## Biaxial strain in the (001) plane as a control on the mean nearest-neighbour distance of Al7GaAs8 (P-4m2)

This section traces a search for the biaxial strain in the (001) plane at which the mean nearest-neighbour distance of Al7GaAs8 (P-4m2) equals 2.4620 Å, within 0.0020 Å, based on r2SCAN calculations performed in the unnamed code. It should be kept in mind that the calculations were restricted to 0, +1, +2 and +3 %.

The search opens with a run at 0 %, which gives 2.4571 Å.

The current value is too low, and the physics offers a clear guide here: stretching a crystal usually moves its atoms apart. Following this, the search turns to +2 %, where the value is 2.4743 Å.

A straight line through the last two runs reaches the target at about +0.6 %. The nearest available setting is +1 %, which gives 2.4657 Å.

Between the adjacent settings 0 % and +1 %, the results enclose the target of 2.4620 Å, but each lies outside the tolerance, so no setting qualifies. The closest result, 2.4657 Å, comes from +1 %. A linear estimate puts the crossing at about +0.6 %.